We look for the biaxial strain in the (111) plane at which LiH (rock salt) has a maximum zone-centre phonon frequency without LO shift of 668.8 cm⁻¹, within 3.0 cm⁻¹. All runs use PBEsol in VASP 6.6.1. The available settings are limited to -3, -2, -1 and 0 %.

Starting at 0 % gives 629.4 cm⁻¹. Since the first run, at an extreme setting, came out too low, settings on only one side are left. Next: -2 %, giving 669.1 cm⁻¹. This is within tolerance of the target, so the search ends.